**Finding the biaxial strain in the (0001) plane that gives TiSiC2 (P3m1) a desired in-plane stress**

We want to find the biaxial strain in the (0001) plane at which TiSiC2 (P3m1) has an in-plane stress of -7.0 GPa, to within 0.7 GPa, using r2SCAN calculations in GPAW 26.7.0. Calculations are available only at the following settings: -2, -1, +1 and +2 %.

The first run, at -1 %, gives -3.5 GPa. With the result too high, we can rely on a simple physical fact: more stretching needs more tensile stress. The setting that this suggests next is -2 %, and it gives -7.4 GPa. That is close enough to the target of -7.0 GPa, and the search stops. Exactly -7.0 GPa would correspond, by interpolation between the runs, to about -1.90 %.